For LaGaO3 (R-3c), the question was at which biaxial strain in the (0001) plane its band gap would equal 3.9 eV, within 0.1 eV. It was answered with r2SCAN calculations run in the unnamed code. Only -1.2, 0, +1.2 and +2.4 % were available as settings for the runs.

The search began at −1.2 %, which gave 4.7 eV. Starting from an extreme setting gave a value that was too high. With every remaining setting on one side, 0 % was tried next, and the result was 4.4 eV. The straight line through the two latest points met the target at about +2.0 %. At +2.4 %, the nearest available setting, the result was 3.9 eV. This met the target within the tolerance. In all, three runs were made.